### Biaxial strain in the (0001) plane as a means of setting the minimum direct gap of LaYO3 (P-3m1)

The aim is to find, by calculation with LDA in VASP, the biaxial strain in the (0001) plane for which the minimum direct gap of LaYO3 (P-3m1) equals 3.58 eV within 0.01 eV. Calculations are available at 0, +1.2, +2.4 and +3.6 % and at no other settings.

At 0 %, the starting point, the result is 3.65 eV. Too high a value from the first run, made at the end of the available range, leaves only one direction open. The next run therefore uses +2.4 % and gives 3.58 eV. Here the result agrees with the target of 3.58 eV to within the tolerance, and the search closes after two runs.